Among 11 crystals of space group P4/mmm, we look for one with a longitudinal speed of sound of 8.31 km/s within 0.20 km/s, calculating candidates one at a time with PET-OMat-S in UPET.

Each candidate's mean atomic mass, already known, is listed in the table.

| candidate | mean atomic mass (u) |
|---|---|
| MnCr2Fe | 53.7 |
| RbSr3AsSe2 | 83.0 |
| Fe6RuGe | 63.6 |
| MnFe3Co2 | 56.7 |
| AlGeAsSe | 63.4 |
| Mn2HgPb | 129.4 |
| Sc3GaN4 | 32.6 |
| Ti2TaAlRu4 | 88.5 |
| Mn2Pd5Pt | 104.6 |
| MnAlCo2 | 49.9 |
| ReMoO6 | 47.3 |

Among crystals of space group P4/mmm, a higher mean atomic mass has mostly gone with a lower longitudinal speed of sound in earlier results. The choice is guided by this.

The search begins with Fe6RuGe, with a longitudinal speed of sound of 5.01 km/s.

The value falls short of the target, so Sc3GaN4, with a lower mean atomic mass of 32.6 u, comes next and gives 8.75 km/s.

A straight line through the last two results puts the target at a mean atomic mass of about 36.2 u. Of those left, ReMoO6 (47.3 u) comes nearest and gives 8.33 km/s.

This crystal matches the target of 8.31 km/s within tolerance and is the one sought, found after three runs.